Among 13 crystals that contain lead, which has a maximum zone-centre phonon frequency without LO shift of 792.1 cm⁻¹, within 30.0 cm⁻¹? We calculate the maximum zone-centre phonon frequency without LO shift for one candidate after another with optB88-vdW in SIESTA. For each candidate, the volume per atom from earlier calculations is:

| candidate | volume per atom (Å³) |
|---|---|
| PbS (rock salt) | 27.474 |
| PbTe (rock salt) | 35.777 |
| IrPb (P6/mmm) | 22.511 |
| Li2PbAsN (P4/mmm) | 17.074 |
| NaPb (P4/mmm) | 28.685 |
| PbI2 (R-3m) | 42.984 |
| HgPbS2 (P3m1) | 31.528 |
| Ba2ZrPbO6 (Fm-3m) | 15.747 |
| NbAlPb2O6 (Fm-3m) | 12.407 |
| SnPb3O (Pm-3m) | 26.963 |
| PtPb (P6/mmm) | 24.562 |
| Y2TiPbO6 (R32) | 15.096 |
| SnPb (I-4m2) | 31.616 |

The choice is guided by a trend seen in earlier results for crystals that contain lead: a larger volume per atom mostly comes with a lower maximum zone-centre phonon frequency without LO shift.

The first candidate is NaPb. Its maximum zone-centre phonon frequency without LO shift comes out as 167.2 cm⁻¹.

This is too low, so a crystal with a smaller volume per atom is tried next: NbAlPb2O6, whose volume per atom is 12.407 Å³. It gives 786.3 cm⁻¹.

This is the required crystal. The search took two runs.